Which of 9 crystals of three elements has a band gap of 2.8 eV, within 0.2 eV? We calculate the band gap one candidate at a time with LDA in SIESTA. The calculations use structures previously relaxed with HSE06. Already known for all candidates is the mean atomic mass, shown below.

\begin{tabular}{lrr}
\hline
candidate & structure & mean atomic mass (u) \\
\hline
BaSiF6 & R-3m & 34.93 \\
CaAl2O4 & P2\_1/m & 22.58 \\
CdPbO3 & R-3 & 73.52 \\
HfCdO3 & R-3 & 67.78 \\
ZrGeO4 & I4\_1/a & 37.98 \\
ZnHgS2 & R3m & 82.52 \\
Sn2Bi2O7 & Fd-3m & 69.76 \\
ScInN2 & P-6m2 & 46.95 \\
Si3Sn3N8 & C2 & 39.46 \\
\hline
\end{tabular}

The choice is guided by earlier results for crystals of three elements: those with a higher mean atomic mass mostly have a smaller band gap.

For ZnHgS2, the first candidate, the band gap is 0.4 eV. The value is too low. HfCdO3, with a lower mean atomic mass (67.78 u), gives 2.9 eV. This is the crystal sought, found after two runs.